For CaFeSi2O6 (C2/c), we want a band gap of 0.170 eV (within 0.004 eV) and ask which biaxial strain in the (100) plane gives it. Calculations with PBEsol in VASP 6.6.1 were used to find out. The calculations could be done at -2, -1, 0, +1 and +2 % only.

The run at 0 % comes out at 0.213 eV. The result is too high. With only one point the direction is unclear, so we checked -2 % as well: 0.251 eV. From a straight line through the last two runs we expect the target at about +2.3 %. The nearest setting is +2 %, giving 0.167 eV. With 0.167 eV at +2 %, the target is met. Altogether this took three runs.